Effect of strain along [001] under uniaxial stress on the uniaxial stress of CoNiSi4 (P4/mmm)

This search finds the strain along [001] under uniaxial stress that brings the uniaxial stress of CoNiSi4 (P4/mmm) to −0.992 GPa, with a tolerance of 0.200 GPa. All runs were done with PBE in Quantum ESPRESSO. Keep in mind that the calculations are available at -1.5, -0.75, +0.75 and +1.5 % and at no other settings.

We start at +0.75 %. This gives 0.756 GPa. The current value is too high, and more stretching needs more tensile stress. This points to −1.5 % as the next setting. The run gives −2.023 GPa.

A straight line through the last two runs reaches the target at about −0.67 %. The nearest available setting is −0.75 %, which gives −1.067 GPa. This is acceptably close to the target of −0.992 GPa, so the search is complete.